Finding the biaxial strain in the (0001) plane that gives AlAg (WC type) its wanted volume per atom

We ask at which biaxial strain in the (0001) plane the volume per atom of AlAg (WC type) reaches 16.125 Å³, within 0.040 Å³, and answer this with calculations using TPSS in VASP. Only the settings -2, -1, 0, +1 and +2 % enter the calculations, so the answer must come from among them.

The search starts at 0 %, where the result is 16.431 Å³.

The current result is too high, and stretching a crystal usually gives it more volume. The next run therefore uses -2 % and yields 16.105 Å³. This meets the target of 16.125 Å³ within the tolerance, so no further runs are needed.